The electron affinity of MgCdCl4 (single layer) should reach 3.598 eV, within 0.005 eV. The strain along the line at right angles to a shortest lattice vector under uniaxial stress needed for this is found by PBEsol calculations in VASP 6.6.1. The available settings are limited to 0, +1, +2 and +4 %.

We start at +1 % and obtain 3.621 eV. The result exceeds the target, but one run cannot show the direction. A second run, at +2 %, yields 3.648 eV. Fitting a straight line to the last two runs puts the target near +0.1 %. At 0 %, the nearest available setting, the result is 3.595 eV. This lies within the tolerance, and the search is complete.